### Search over biaxial strain in its plane for a target film height of NbReTe2S2 (single layer)

The film height of NbReTe2S2 (single layer) should reach 3.355 Å within 0.005 Å. The biaxial strain in its plane is varied to find the point. Method: PBEsol, program: GPAW 26.7.0. The choice is limited to 0, +1.2, +2.4 and +3.6 %. Runs at other settings are not possible.

The search starts at 0 %, which gives 3.449 Å. Run one was at an extreme setting. The value was above the target. Only one direction is left to search. +1.2 % was tried next. Result: 3.416 Å. By a straight line through the last two results, the target lies near +3.4 %. +3.6 % is the closest setting available. It yields 3.352 Å. The value is within the tolerance. The target was 3.355 Å. Runs made: three runs.

All runs are listed below in the order they were made.

```
strain (%)  height (Å)
0                3.449
1.2              3.416
3.6              3.352
```